Which of 10 sheets that contain calcium has an electron affinity of 1.750 eV, within 0.100 eV? The electron affinity was calculated with HSE06@PBE in GPAW 26.7.0, one candidate at a time. The crystal structures were relaxed beforehand with PBE+D3(BJ), a different method from the one used for the values here. Earlier calculations give the following values of band gap for the candidates.

| candidate | form | band gap (eV) |
|---|---|---|
| CaCdH4O4 | 2 layers | 4.36 |
| CaCdBr4 | 2 layers | 4.36 |
| CaCdCl4 | 2 layers | 5.31 |
| CaPb3I8 | single layer | 3.46 |
| CaCl2 | parallel, Cl over Ca | 7.23 |
| CaMgCl4 | 2 layers | 6.85 |
| CaHBr | 3 layers | 5.48 |
| CaAsTe3 | 3 layers | 1.17 |
| CaH2O2 | 4 layers | 5.33 |
| CaBiS2F | single layer | 1.15 |

Within sheets that contain calcium, the band gap and the electron affinity have mostly moved in opposite directions in earlier results: a larger band gap, a smaller electron affinity. That helps decide where to look.

The first candidate is CaAsTe3, whose electron affinity comes out at 4.629 eV.

Too high, so we looked for a larger band gap. The choice is CaHBr, whose band gap is 5.48 eV, and the result is 2.061 eV.

The result lies above the target. We therefore moved to a larger band gap and tried CaMgCl4 (6.85 eV), which gives 2.226 eV.

The result for CaMgCl4 moved away from the target, against the rule of thumb, so the band gap is not all that matters. The search continues. Since the value is too high, the next candidate should have a larger band gap. That is CaCl2, at 7.23 eV, and it yields 1.775 eV.

That settles it. This crystal is the one looked for, after four runs in total.